The search covers 9 crystals of space group P3m1. Sought: a volume per atom of 26.03 Å³ within 0.30 Å³, calculated with rSCAN in VASP 6.6.1, one candidate per run.

Known in advance for all candidates: the mean atomic mass.

| candidate | mean atomic mass (u) |
|---|---|
| AlInSbAs | 84.62 |
| CuAuSnBi | 147.05 |
| Ge3Sn | 84.15 |
| Ge3Sn2Pb7 | 158.81 |
| GaInP2 | 61.62 |
| Ga3As2P | 65.00 |
| Hg2TeS | 140.21 |
| Zn2TeS | 72.60 |
| Si7Ge3Sn2 | 54.33 |

The choice of candidate relies on earlier results for crystals of space group P3m1, in which a higher mean atomic mass mostly came with a larger volume per atom. The first candidate, Ge3Sn2Pb7, gives 35.67 Å³. A lower mean atomic mass should lower the result. Candidate Zn2TeS (72.60 u) gives 23.92 Å³. From a linear estimate the target lies at a mean atomic mass of about 88.08 u. AlInSbAs, with 84.62 u, comes nearest of those left and gives 28.93 Å³. A linear estimate through the last two points gives a mean atomic mass of about 77.66 u. Candidate Ge3Sn (84.15 u) is nearest and gives 25.95 Å³. This crystal is the one sought. Search complete.